**Locating the biaxial strain in the (001) plane at which InAg (C2/m) attains a required mean nearest-neighbour distance**

This section describes a search for the biaxial strain in the (001) plane at which the calculated mean nearest-neighbour distance of InAg (C2/m) equals 2.8418 Å within 0.0010 Å. All runs used r2SCAN as implemented in the unnamed plane-wave code. Runs are available at -1.5, 0, +1.5 and +3 % and at no other settings.

We began at 0 %, which yields 2.8504 Å. Since the first value is above the target and its dependence on the setting is not yet known, a second run at -1.5 % was made. The result is 2.8611 Å.

The last two values, joined by a straight line, point to about +1.2 %. Since +1.5 % is the closest available setting, it was used next and gives 2.8449 Å. This moves towards the target but does not reach it. Continuing in the same direction to +3 % yields 2.8413 Å. This lies within the tolerance, and the search ends here.